This search identifies, among 9 nitrogen-doped crystals, a crystal whose substitution energy equals 4.397 eV within 0.200 eV, calculating one candidate at a time (SevenNet-l3i5, SevenNet).

Earlier calculations give the change in volume per atom of each candidate:

```
candidate	crystal structure	defect	change in volume (%)
C	diamond	N-doped, cell of 54 atoms	-0.147
Hf3Nb2C5	R-3m	N-doped, cell of 30 atoms	-0.240
YScO3	R32	N-doped, cell of 30 atoms	0.446
Mg3ZnO4	P2_1/m	N-doped, cell of 32 atoms	-0.030
GeO2	P4_2/mnm	N-doped, cell of 24 atoms	0.424
CuO	P4_2/mmc	N-doped, cell of 32 atoms	-0.339
SnSiO4	Cmmm	N-doped, cell of 24 atoms	0.664
ScAlO3	R32	N-doped, cell of 40 atoms	0.472
TaNbO5	P2/m	N-doped, cell of 28 atoms	0.535
```

Earlier results show that nitrogen-doped crystals with a larger change in volume per atom mostly have a higher substitution energy. The selection follows this trend.

We start with N-doped TaNbO5, whose substitution energy comes out as 4.161 eV. The result falls short of the target. Next is N-doped SnSiO4, with a larger change in volume per atom of 0.664 %, which yields 4.397 eV. This crystal meets the target of 4.397 eV, ending the search after two runs.